Screening of crystals that contain ruthenium for a target formation energy

From a set of 13 crystals that contain ruthenium, a crystal with a formation energy of -0.2206 eV/atom, within 0.0400 eV/atom, is to be found by successive PBEsol calculations with VASP 6.6.1.

For every candidate, the mean atomic mass is already available and is listed below.

```
candidate,structure,mean atomic mass (u)
MnNiRuGe,F-43m,71.83
CoRuSi2Ge2,R-3m,60.24
Co2IrRuSi8,Cmmm,52.99
CoCu4Ru,R-3m,69.03
PdRu3Si4,Amm2,65.25
Al8Cu3Ru,C2,42.30
Co6Ru,Cmcm,64.95
YAl2Ru3,P6/mmm,74.35
Al3NiCuRu,P3m1,50.71
BaSrRu2O6,Amm2,52.31
Ir3RuSn4,R3,144.07
Ir3Ru7,P-6m2,128.42
Co5Ru2Si2Ge2,P3m1,63.48
```

Among crystals that contain ruthenium, a higher formation energy has mostly been found together with a higher mean atomic mass in earlier work. The selection is guided accordingly. Calculation of the first candidate, Co2IrRuSi8, gives -0.5079 eV/atom. As the result is too low, CoCu4Ru is calculated next, its mean atomic mass of 69.03 u being higher. It yields 0.8618 eV/atom. Linear estimation based on the last two results indicates a mean atomic mass of roughly 56.35 u. The candidate nearest to this, CoRuSi2Ge2 at 60.24 u, results in -0.2663 eV/atom. From a straight line through the two most recent results, a mean atomic mass of about 60.60 u is expected to meet the target. Co5Ru2Si2Ge2 (63.48 u) comes closest among those left and gives -0.2250 eV/atom. This result is within the tolerance, so this crystal was identified as the one sought.